Among 13 films with (11-20) faces, one with an ionisation energy of 5.254 eV (tolerance 0.090 eV) is sought. The ionisation energy is calculated candidate by candidate using WC in SIESTA. For reference, the table below lists the band gap of every candidate from previous calculations.

| candidate | crystal structure | film | band gap (eV) |
|---|---|---|---|
| ZnCdTeSe(11-20) | R3m | 6.6 Å | 1.71 |
| GaInAsP(11-20) | R3m | 4.0 Å | 1.74 |
| In2PN(11-20) | P3m1 | 7.8 Å | 0.74 |
| SrCuSb(11-20) | P6_3/mmc | 4.5 Å | 1.25 |
| BaAgAs(11-20) | P6_3/mmc | 9.1 Å | 0.57 |
| MgSnN2(11-20) | P-6m2 | 3.7 Å | 0.37 |
| Li2ZnCdP2(11-20) | R3m | 8.4 Å | 1.26 |
| ZnSnTeC(11-20) | R3m | 3.8 Å | 1.31 |
| K4NaCl5(11-20) | R-3m | 8.8 Å | 4.76 |
| SnPbTeS(11-20) | R3m | 4.3 Å | 1.27 |
| CsBiBrF5(11-20) | – | 8 Å, Br at the surface | 1.32 |
| Mg2Zn2SeS3(11-20) | P3m1 | 9.8 Å | 2.66 |
| SnPbSeS(11-20) | R3m | 6.3 Å | 0.32 |

For films with (11-20) faces, previous results suggest that the ionisation energy is mostly higher when the band gap is larger, and the candidates are chosen with this in mind. The first candidate is SrCuSb(11-20), with an ionisation energy of 3.657 eV. The result falls short of the target, so a crystal with a larger band gap is needed. Mg2Zn2SeS3(11-20), with 2.66 eV, gives 5.922 eV. The last two results, joined by a straight line, reach the target at a band gap of approximately 2.24 eV. The next candidate is therefore GaInAsP(11-20) (1.74 eV), giving 5.278 eV. With this result the crystal sought has been found, and the search ends.